Which of 12 crystals of space group P2_1 has a minimum direct gap of 1.4 eV, within 0.1 eV? Candidates are calculated one after another with HSE06 in VASP. Relaxed structures served as input, obtained beforehand with PBEsol. Known values of mean atomic mass for all candidates are listed below.

```
candidate     mean atomic mass (u)
Al2GaInSbAs3                  73.1
ZrNbNO3                       41.0
ZrHfO4                        55.6
YAlInN3                       45.5
TiNbNO3                       33.8
AlInBN3                       32.4
HfNbNO3                       55.6
SiGeN2O                       28.9
AlGaInN3                      42.3
AlPO4                         20.3
AlInAsN3                      43.1
TiSiO4                        23.3
```

For crystals of space group P2_1, earlier results show that the minimum direct gap is mostly smaller where the mean atomic mass is higher. This rule guides which candidate comes next.

The first candidate is HfNbNO3, with a minimum direct gap of 3.9 eV.

Too high a value calls for a higher mean atomic mass. The candidate Al2GaInSbAs3, with 73.1 u, is calculated next and gives 1.4 eV.

The search ends here, since this crystal meets the target of 1.4 eV.